The question is which of 11 crystals that contain tantalum has an elastic constant C12 of 187.4 GPa, within 5.0 GPa. The elastic constant C12 is calculated for one candidate at a time with SevenNet-l3i5 in SevenNet. The table below lists the volume per atom of each candidate, as known from earlier calculations.

| candidate | structure | volume per atom (Å³) |
|---|---|---|
| Ta3Co3SiGe2 | P-6 | 14.0 |
| TaC | zinc blende | 14.1 |
| TaNbVC3 | P3m1 | 10.7 |
| TaNb3Ge4Sn2Sb2 | I4mm | 19.1 |
| TaNbCo9Mo | R3m | 11.9 |
| Ta2NbC3 | P3 | 12.1 |
| Ta3VCN3 | P3m1 | 10.5 |
| TaNbAg2O6 | R-3 | 12.6 |
| KNaTa2O6 | P4/mmm | 12.9 |
| Ta2Mo2CN | I-4m2 | 13.1 |
| TaAl2Cu | P4/mmm | 14.8 |

To choose the next candidate, it helps that for crystals that contain tantalum a larger volume per atom has mostly gone with a lower elastic constant C12 in earlier results.

1. First up is TaNb3Ge4Sn2Sb2, and its elastic constant C12 is 73.8 GPa.
2. Since the result is too low, I moved to a crystal with a smaller volume per atom, namely TaC (14.1 Å³), which gives 188.1 GPa.

So this is the one, and the search ends after two runs.